Which of 9 crystals of space group Pmmm that contain boron has a lattice parameter a of 2.9278 Å, within 0.0080 Å? The lattice parameter a is calculated with r2SCAN in VASP 6.6.1, one candidate at a time. Below, the known mean atomic mass is given for each candidate.

| candidate | mean atomic mass (u) |
|---|---|
| GaCdB4 | 37.56 |
| ZnPbB4 | 52.64 |
| CdGeB4 | 38.05 |
| ZnSnB4 | 37.89 |
| Cr3GaB4 | 33.62 |
| YSc2BN4 | 30.71 |
| ZnGeB4 | 30.21 |
| Cr3AlB4 | 28.28 |
| CdSnB4 | 45.73 |

For crystals of space group Pmmm that contain boron, earlier results indicate that the lattice parameter a is mostly larger where the mean atomic mass is higher, which informs the choice of candidate.

First, YSc2BN4 is calculated, giving 3.0352 Å.

Since the result is too high, Cr3AlB4 is chosen for its lower mean atomic mass (28.28 u). It gives 2.9224 Å.

That value lies within the tolerance, and the search among crystals ends here after two runs.